The goal is a mean nearest-neighbour distance of 3.511 Å for Ca (fcc), within 0.020 Å. We look for the pressure that gives it. The runs use vdW-DF-cx in Quantum ESPRESSO. There are runs at 0, 2, 4 and 8 GPa. Those are the only settings we can use.

At 0 GPa, the first run gives 3.862 Å. The value came out too high. What we know is that pressure usually brings the atoms closer together. So 4 GPa is the sensible next step. It gives 3.647 Å.

Use the last two points for a linear estimate. That gives about 6.5 GPa. The available setting nearest to it is 8 GPa, with 3.508 Å. That result falls inside the tolerance. The search ends here, with three runs in total.